I want to find which of 8 crystals that contain cadmium has a density of states near the Fermi level of 0.11 states/eV per atom, within 0.01 states/eV per atom. I calculate the density of states near the Fermi level for one candidate at a time with optB88-vdW in VASP 6.6.1.

For each candidate I already have the mean atomic mass:

| candidate | mean atomic mass (u) |
|---|---|
| BaCd2S3 (Cmmm) | 76.39 |
| CdPbH4 (P4/mmm) | 53.94 |
| CdCu (CsCl type) | 87.98 |
| CdTe (rock salt) | 120.00 |
| ZnCdSi (P-6m2) | 68.62 |
| SrCd2S3 (Cmmm) | 68.10 |
| CdO (rock salt) | 64.20 |
| ScCd (CsCl type) | 78.68 |

Previous results for crystals that contain cadmium link a higher mean atomic mass with a higher density of states near the Fermi level in most cases, and I choose the next candidate with that in mind.

For ScCd, the first candidate, the result is 1.10 states/eV per atom. To bring the value down I chose CdPbH4, whose mean atomic mass of 53.94 u is lower. Its result is 0.11 states/eV per atom. That matches 0.11 states/eV per atom within tolerance, so I have my crystal.